Finding a crystal with a set band gap among crystals of space group I-42d

The question was which of 8 crystals of space group I-42d has a band gap of 3.493 eV, within 0.040 eV. We calculated the band gap for one candidate at a time with PW91 in SIESTA.

The volume per atom of each candidate was already known from earlier calculations and is listed below.

| candidate | volume per atom (Å³) |
|---|---|
| AlCuTe2 | 28.591 |
| AlCuS2 | 19.069 |
| GaAgTe2 | 32.150 |
| AlAgTe2 | 31.785 |
| AlAgS2 | 21.936 |
| MgSiN2 | 10.924 |
| MgSiAs2 | 24.484 |
| MgSiP2 | 21.579 |

Among crystals of space group I-42d, a larger volume per atom had mostly gone with a smaller band gap in earlier results, and we chose candidates accordingly.

The first candidate was AlAgS2, and its band gap came out as 2.018 eV. The result fell short of the target, so we went to MgSiN2, whose volume per atom of 10.924 Å³ is smaller. It gave 3.470 eV. The result was within the tolerance, and the search ended with this crystal.